The aim of this part is to find the strain along [11-20] under uniaxial stress at which the minimum direct gap of AlBPN (P-6m2) reaches 1.348 eV, to within 0.008 eV, using PBE0@PBE calculations in GPAW. All calculations were done on structures that had previously been relaxed with PBE+D3(BJ). Only the settings 0, +1, +2 and +3 % were available for the runs.

Starting at 0 %, the calculation returns 1.324 eV. A value below the target was obtained in the first run, which used a setting at one end of the range. The search is therefore continued on the one remaining side, with +1 %. The result is 1.348 eV. That is within the tolerance, so this run concluded the search.